Search among crystals of space group R-3 for a chosen shear modulus

SevenNet-l3i5 calculations in SevenNet are used to find, among 12 crystals of space group R-3, one with a shear modulus of 81 GPa. A result within 2 GPa counts as a match. Candidates are calculated one by one.

For each candidate, the volume per atom is known from earlier calculations. The values follow.

| candidate | volume per atom (Å³) |
|---|---|
| La2TiPbO6 | 15.5 |
| K2LiOs2O6 | 14.1 |
| La2AlBiO6 | 14.1 |
| La2ZrPbO6 | 17.0 |
| Lu2ScAlO6 | 11.5 |
| ZnIn2GeO6 | 11.6 |
| Ti2SnPbO6 | 15.8 |
| La2HfPbO6 | 16.7 |
| FeCo12Ir | 11.2 |
| Li2NbSbS6 | 20.1 |
| Li2NbSbO6 | 11.0 |
| La2ScAlO6 | 12.3 |

Earlier data on crystals of space group R-3 link the volume per atom to the shear modulus. A larger volume per atom there mostly means a lower shear modulus. This directs the search.

1. First candidate: Li2NbSbO6, with a shear modulus of 87 GPa.
2. Too high. ZnIn2GeO6 is chosen next for its larger volume per atom of 11.6 Å³. The result is 58 GPa.
3. A straight line through the last two results puts the target at a volume per atom of about 11.1 Å³. Of the candidates left, FeCo12Ir comes nearest, with 11.2 Å³. It gives 80 GPa.

That is close enough to 81 GPa. This crystal is the one looked for.